Setting the electron affinity of MgSiO3 (C2/m): a search over thickness of a film with (001) faces

At which thickness of a film with (001) faces does the electron affinity of MgSiO3 (C2/m) reach 3.373 eV, within 0.010 eV? This is answered with PBE calculations in VASP 6.6.1. The available settings are limited to 5.6, 11.1, 16.7 and 22.2 Å.

The search begins at 5.6 Å, with a result of 3.641 eV. Run one sat at the edge of the available settings and came out too high. With one side left to search, 16.7 Å is next. Result: 3.374 eV. The target is 3.373 eV, and this result is within tolerance. The search ends after two runs.